At which share of Ti replaced by Zr does TiPdSn (half-Heusler) have a density of 8.25 g/cm³, to within 0.02 g/cm³? We address this with PBEsol calculations in VASP 6.6.1. Only the settings 0, 25, 50, 75 and 100 % were available for the runs.

The first run, at 100 %, gives 8.36 g/cm³. Since the first setting lies at one end of the range, a result that is too high leaves only one side open. The search moves to 75 %. This run gives 8.24 g/cm³. This value meets the target of 8.25 g/cm³ within the tolerance. The search is complete.